The question is which of 12 crystals that contain palladium has a minimum optical phonon frequency of 114 cm⁻¹, within 3 cm⁻¹. The minimum optical phonon frequency was calculated for one candidate at a time, with PET-OMat-S in UPET 0.3.1.

The table below gives the bulk modulus of the candidates, taken from earlier calculations.

| candidate | structure | bulk modulus (GPa) |
|---|---|---|
| FeCo2Pd | P4/mmm | 169.34 |
| FeCo2Pd | P-6m2 | 158.64 |
| AuPdGe2 | Pmn2_1 | 97.93 |
| NiPdGe | Pmn2_1 | 124.62 |
| Ni3Pd | Cmmm | 189.41 |
| Fe2CoPd | I4/mmm | 141.98 |
| Ni2PdPt | P4mm | 198.85 |
| MnFeNi4Pd2 | P-4m2 | 162.43 |
| Ni2PdPt | I4/mmm | 195.21 |
| Pd8Si5Ge3 | Cm | 134.00 |
| Mn2Fe3Pd7 | Fmmm | 134.74 |
| KPd2As2 | P4/mmm | 59.22 |

For crystals that contain palladium, previous results indicate that the bulk modulus and the minimum optical phonon frequency tend to rise together: where the bulk modulus is higher, the minimum optical phonon frequency is mostly higher as well. This informs the order of candidates. For the first candidate, FeCo2Pd (P4/mmm), the minimum optical phonon frequency comes out as 120 cm⁻¹. The value is too high. Moving to a lower bulk modulus, the next candidate was FeCo2Pd (P-6m2), with 158.64 GPa, and it gave 75 cm⁻¹. A linear estimate from the last two results points to a bulk modulus near 167.91 GPa. The closest remaining candidate is MnFeNi4Pd2, at 162.43 GPa, which gives 113 cm⁻¹. With this result, the crystal sought has been found, after three runs.